This search looked for the strain along [001] under uniaxial stress that brought the mean nearest-neighbour distance of AlAs (zinc blende) to 2.467 Å, with a tolerance of 0.001 Å, using PBE+D3(BJ) in VASP 6.6.1. Runs were possible only at the following settings: 0, +1.5, +3 and +4.5 %.

The search began at 0 %, which gave 2.455 Å. The current value was too low, and stretching a crystal usually moves its atoms apart. Accordingly, +1.5 % was chosen as the next setting. Its run gave 2.459 Å. The last two runs, joined by a straight line, pointed to about +4.5 %. At +4.5 %, the closest available setting, the result was 2.469 Å. Since the target fell between the values at +1.5 % and +4.5 %, +3 % was chosen next. It gave 2.464 Å. The workflow stopped without success. Neither +3 % nor +4.5 %, adjacent among the available settings, gave a result within the tolerance, although the target of 2.467 Å lay between them. +4.5 % was the closer, giving 2.469 Å. A linear estimate put the matching setting at about +3.9 %.